The question is which of 10 crystals that contain tin has an effective hole mass of 1.805 mₑ, within 0.060 mₑ. The effective hole mass is calculated with LDA in VASP 6.6.1, one candidate at a time. The crystal structures used in these calculations had previously been relaxed with r2SCAN.

The table below lists the candidates together with their band gap, taken from earlier calculations.

```
candidate     structure  band gap (eV)
ScAlSnPbO6           R3           2.25
Mg2GeSnP4           I-4           1.40
Ti2SnPbO6          I4mm           1.04
Y4HfTi2SnO14       C2/m           2.91
Cd2SiSnP4           I-4           0.99
Mg2GeSnAs4          I-4           0.52
Si3Sn3N8             R3           1.45
Tl2SnPbF6        P4/mmm           0.75
Sc2SnPbO6            R3           2.26
Mg2GeSnAs2P2         C2           0.95
```

In earlier results for crystals that contain tin, the band gap and the effective hole mass mostly rise together, and this relation guided which candidate came next. The first candidate is Ti2SnPbO6, whose effective hole mass comes out as 0.629 mₑ. Since the value falls short of the target, the next candidate is ScAlSnPbO6, whose band gap is larger at 2.25 eV. Its result is 1.825 mₑ. This crystal is therefore the one that was sought, and the search ended there.